# Selection of crystals that contain oxygen by band gap

Question: which of 15 crystals that contain oxygen has a band gap of 2.377 eV, within 0.100 eV? Method: r2SCAN in VASP, one candidate per run.

Earlier calculations provide these values of the formation energy:

```
candidate	structure	formation energy (eV/atom)
Hf2N2O	P-1	-2.48
Sc2FeRuO6	C2/m	-2.05
ScSbO4	Cmmm	-2.61
KScPb2O6	Amm2	-1.63
ZnIn2GeO6	P4/mmm	-1.18
Ta3WO8	Cmmm	-2.61
Sc2TiPbO6	R32	-2.95
In2Cd3SnO8	Cm	-1.52
Sr2RuO4	I4/mmm	-2.37
Rb2NbVO6	Fm-3m	-2.46
ScGa3O6	Cm	-2.46
Al2Cd3SnO8	Cm	-2.06
Hf2N2O	I4/mmm	-2.54
NaCa4AsO3	P-6m2	-2.07
RuO2	rutile	-1.22
```

Among crystals that contain oxygen, those with a higher formation energy mostly have a smaller band gap. The search uses this as a guide. The search starts with Al2Cd3SnO8. The result is 1.393 eV. The value falls short. Moving to a lower formation energy, the next candidate is Hf2N2O (I4/mmm) (−2.54 eV/atom). It gives 2.381 eV. The crystal meets the target. No further candidates are needed.